For Sb2Te3 (R-3m), the strain along [1-100] under uniaxial stress is varied until the transverse strain comes within 0.050 % of 0.560 %, with each setting calculated in the unnamed plane-wave code at the rVV10 level. The available settings are limited to -1.6, -0.8, +0.8 and +1.6 %, and no runs are possible at other values.

Starting at −0.8 %, the first result is 0.270 %. The next setting is −1.6 %, since the value so far is too low and a crystal that is stretched in one direction usually shrinks across it. The run with −1.6 % returns 0.542 %. The target is thereby met within the tolerance, so no further runs are made.